The question is at which biaxial strain in its plane the mean nearest-neighbour distance of TiF3 (single layer) reaches 1.9835 Å, within 0.0005 Å. Calculations with PBEsol in VASP 6.6.1 answer it. Calculations are available only at -2, -1, 0, +1 and +2 %, so the answer must be chosen from these settings.

The first run, at -1 %, gives 1.9747 Å. The value so far is too low. Since stretching a crystal usually moves its atoms apart, the next run uses 0 %, which gives 1.9759 Å. The last step went the right way but not far enough, so the next run goes further, to +1 %. It gives 1.9787 Å. A linear estimate from the last two results puts the target at about +2.7 %, so the run is made at +2 %, the closest setting available, and gives 1.9832 Å. This agrees with the target of 1.9835 Å within the tolerance, so the search ends after four runs.